Tuning the maximum zone-centre phonon frequency without LO shift of Si5GeN8 (I-4) by biaxial strain in the (100) plane

Using the unnamed code and r2SCAN, a series of runs was performed on Si5GeN8 (I-4) to locate the biaxial strain in the (100) plane at which its maximum zone-centre phonon frequency without LO shift equals 947.25 cm⁻¹ within 3.00 cm⁻¹. Calculations are available only at 0, +1.5, +3 and +4.5 %.

The value obtained at +3 %, the starting point, is 922.07 cm⁻¹. Being below the target, the first value does not by itself indicate how to proceed, so +4.5 % is tried next and gives 904.38 cm⁻¹.

A straight line through the last two runs reaches the target at about +0.9 %. The nearest available setting, +1.5 %, gives 939.39 cm⁻¹. The previous step approached the target without reaching it. A run further along, at 0 %, gives 955.87 cm⁻¹. The results for 0 % and +1.5 %, which are neighbours among the available settings, lie on opposite sides of 947.25 cm⁻¹, and neither is within the tolerance. The closest result is that of +1.5 %, namely 939.39 cm⁻¹. Drawing a straight line between the two results, the target is met at about +0.8 %.